Target: a formation energy of -0.69 eV/atom (tolerance 0.10 eV/atom) among 13 crystals that contain potassium. I run PBEsol in Quantum ESPRESSO on one candidate after another.

Earlier calculations give the following mean nearest-neighbour distance for the candidates:

<table>
<tr><th>candidate</th><th>mean nearest-neighbour distance (Å)</th></tr>
<tr><td>KZr2AlO6 (P4/mmm)</td><td>2.164</td></tr>
<tr><td>KAl2TlCl8 (Cmmm)</td><td>2.502</td></tr>
<tr><td>K2TiO3 (Immm)</td><td>2.143</td></tr>
<tr><td>RbKInCuCl6 (R-3m)</td><td>2.669</td></tr>
<tr><td>KS3Cl (R3m)</td><td>2.443</td></tr>
<tr><td>KYHg2Cl8 (Cm)</td><td>2.534</td></tr>
<tr><td>KYZr2O6 (P4/mmm)</td><td>2.194</td></tr>
<tr><td>RbK2AuO (P4/mmm)</td><td>2.834</td></tr>
<tr><td>RbKMg2F6 (Fm-3m)</td><td>2.180</td></tr>
<tr><td>KLi3Nb4O12 (R3)</td><td>1.959</td></tr>
<tr><td>Cs3KIBrCl2 (P4/mmm)</td><td>3.471</td></tr>
<tr><td>CsK (P4/mmm)</td><td>4.827</td></tr>
<tr><td>KTiPI (R3m)</td><td>2.761</td></tr>
</table>

In earlier results for crystals that contain potassium, mean nearest-neighbour distances and formation energies mostly rise together, a larger mean nearest-neighbour distance with a higher formation energy. That guides which candidate I try. The first crystal I calculate is KAl2TlCl8, with a formation energy of -1.48 eV/atom. Too low. I switch to a larger mean nearest-neighbour distance, choosing RbK2AuO at 2.834 Å: -0.67 eV/atom. This is the crystal I was looking for, and the search ends after two runs.